## Screening crystals of space group F-43m by mean nearest-neighbour distance

This search looks for a crystal among 9 crystals of space group F-43m whose mean nearest-neighbour distance comes to 1.6759 Å, to within 0.0200 Å. Each is calculated in turn with SevenNet-l3i5+D3(BJ) in SevenNet. Mean atomic mass, already available, per candidate:

```
candidate	mean atomic mass (u)
BaTiSnPbO6	60.71
KNaTaNbO6	43.19
CsRbNaScF6	40.03
SnSiO4	35.13
Ag8S3O	81.26
BaSrZrSnO6	53.09
ZrSiO4	30.55
SiGeO4	27.45
BaNaCeSbO6	51.82
```

The choice follows a trend seen before in crystals of space group F-43m. A higher mean atomic mass there mostly means a larger mean nearest-neighbour distance.

Run 1, BaSrZrSnO6: 2.2459 Å.

Result too high. Next candidate ZrSiO4, mean atomic mass 30.55 u, lower than before. Result 1.6875 Å.

Target met. This crystal ends the search after two runs.